In this exercise, the mean nearest-neighbour distance of 10 crystals of three elements is calculated one at a time with PET-MAD-S 1.6 in UPET 0.3.1 until one comes within 0.03 Å of 2.76 Å. The mean atomic mass of each candidate is already known and is listed below:

```json
[
  {"candidate": "BaRu2As2", "structure": "I4/mmm", "mean atomic mass (u)": 98},
  {"candidate": "ZrHf5N6", "structure": "P-62m", "mean atomic mass (u)": 89},
  {"candidate": "ScAlN2", "structure": "Pca2_1", "mean atomic mass (u)": 25},
  {"candidate": "HfNbC2", "structure": "P4/mmm", "mean atomic mass (u)": 74},
  {"candidate": "InAuS2", "structure": "P3m1", "mean atomic mass (u)": 94},
  {"candidate": "Pt2SnBi", "structure": "P-6m2", "mean atomic mass (u)": 179},
  {"candidate": "W4SN", "structure": "I-4m2", "mean atomic mass (u)": 130},
  {"candidate": "NbW2Mo2", "structure": "Cm", "mean atomic mass (u)": 130},
  {"candidate": "Ag12Sn3Sb", "structure": "Fmm2", "mean atomic mass (u)": 111},
  {"candidate": "AlBAs2", "structure": "C2/m", "mean atomic mass (u)": 47}
]
```

In earlier results for crystals of three elements, crystals with a higher mean atomic mass mostly show a larger mean nearest-neighbour distance. That is the rule used here to select candidates.

The first candidate is InAuS2, with a mean nearest-neighbour distance of 2.46 Å. The result is too low, so the search moves to a higher mean atomic mass. For W4SN, with 130 u, the value is 2.26 Å. For W4SN, the value moved the wrong way. The mean atomic mass alone does not decide the outcome, so we keep going. Since the result is too low, we pick a crystal with a higher mean atomic mass, namely Pt2SnBi (179 u), and get 2.76 Å. Since the result lies within the tolerance, the search is over and this crystal is the one sought.